Crystals of space group C2/m: selection by minimum direct gap

Which of 13 crystals of space group C2/m has a minimum direct gap of 0.6 eV, within 0.1 eV? The minimum direct gap is calculated with WC in FLEUR, one candidate at a time. Before these calculations, the structures were relaxed with PBE, which is not the method used here.

Known values of the mean atomic mass for the candidates are as follows.

| candidate | mean atomic mass (u) |
|---|---|
| Sr2ScTaO6 | 50 |
| Sc4AlN5 | 28 |
| Pb5Te4Se | 163 |
| Sr2TaGaO6 | 52 |
| Sc4GaN5 | 32 |
| Pb6Se5S | 139 |
| Sr2TaInO6 | 57 |
| Na3Li2Cl5 | 26 |
| MgZnO2 | 30 |
| Ba2SnPbO6 | 70 |
| Mg2ZnO3 | 27 |
| Si2Sn | 58 |
| Mg5HgO6 | 35 |

For crystals of space group C2/m, previous results indicate that the minimum direct gap is mostly smaller where the mean atomic mass is higher. Candidates are chosen accordingly.

First, Sc4AlN5 is calculated, giving 1.3 eV. This is too high, so a crystal with a higher mean atomic mass is taken next: Sr2ScTaO6, whose mean atomic mass is 50 u. It gives 3.4 eV. Against the rule of thumb, Sr2ScTaO6 lies further from the target. Other factors besides the mean atomic mass evidently play a part, and the search goes on. Since the result is too high, Pb6Se5S is chosen next for its higher mean atomic mass of 139 u. The result is 0.3 eV. This is too low, so a crystal with a lower mean atomic mass is taken next: Ba2SnPbO6, whose mean atomic mass is 70 u. It gives 0.4 eV. The value lies below the target. The next candidate has a lower mean atomic mass: Si2Sn, at 58 u, which gives 0.5 eV. This crystal is the one sought, and the search ends here.